We ask at which strain along [001] under uniaxial stress the minimum direct gap of WSnO5 (Pmn2_1) reaches 1.042 eV, within 0.007 eV, and answer this with PBEsol calculations in VASP. Calculations are available only at the following settings: -3.6, -2.4, -1.2 and 0 %.

A first calculation at 0 % gives a value of 1.138 eV.

Starting from an end setting, the search obtained a value above the target, so only settings on the opposite side remain under consideration. Of these, -2.4 % is taken next and gives 1.057 eV.

The change was in the right direction but too small, so we go on to -3.6 % and obtain 1.022 eV.

Between the adjacent settings -3.6 % and -2.4 %, the results enclose the target of 1.042 eV, but each lies outside the tolerance, so no setting qualifies. The closest result, 1.057 eV, comes from -2.4 %. A linear estimate puts the crossing at about -2.9 %.